A search for a target density of Ga5InAs3P3 (Pm) by adjusting the share of As replaced by Sb

Using PW91 in GPAW, we search for the share of As replaced by Sb that gives Ga5InAs3P3 (Pm) a density of 4.631 g/cm³, within 0.010 g/cm³. At settings other than 0, 33.3, 66.7 and 100 %, no runs could be done.

At 66.7 %, the first calculation gives 4.810 g/cm³. Too high so far, and with only one run the direction is not known. A second run at 100 % gives 4.881 g/cm³.

The last step led away from the target. Switching to the other side at 0 % gives 4.630 g/cm³. The difference from the target is within the tolerance, and the search was complete after three runs.

For reference, the runs above are listed in the table below in the order they were performed.

```
share replaced (%),density (g/cm³)
66.7,4.810
100,4.881
0,4.630
```